# Al2AsP (R3m): dependence of the lattice parameter c on share of As replaced by Sb

The aim is to find the share of As replaced by Sb at which the lattice parameter c of Al2AsP (R3m) equals 20.5219 Å to within 0.0600 Å. Calculations were performed with SevenNet-l3i5 in SevenNet. Within this data set, the setting takes the values 0, 25, 50, 75 and 100 % only.

A first run was made at 75 %. It gives 20.2587 Å. The value is too low. To determine the direction of change, a second run at 25 % was made, which gives 19.6561 Å.

Drawing a straight line through the last two points places the target at about 97 %. The run at 100 %, the nearest available setting, gives 20.5433 Å. This value lies within the tolerance of the target, and the search stops here.